**Matching a set density within a group of crystals of two elements**

We look among 10 crystals of two elements for a density of 9.08 g/cm³ within 0.20 g/cm³, calculating one candidate after another with rev-vdW-DF2 in VASP 6.6.1. Already available for all candidates is the mean atomic mass:

```
candidate,mean atomic mass (u)
Nb3Pd (Cmmm),96
PdBr2 (R-3m),89
Pd3Sn (Cu3Au type),109
BAs (Fmm2),43
AlSe (P-6m2),53
InSe (R3m),97
HgS (rock salt),116
GeS (rock salt),52
MoH6 (Im-3m),15
BP (wurtzite),21
```

The choice is guided by earlier results for crystals of two elements: a higher mean atomic mass mostly means a higher density.

For BAs, tried first, the density comes out at 3.78 g/cm³.

Too low, hence HgS, with mean atomic mass 116 u, which is higher. It gives 9.12 g/cm³.

This matches 9.08 g/cm³ within the tolerance, so this crystal is the one looked for.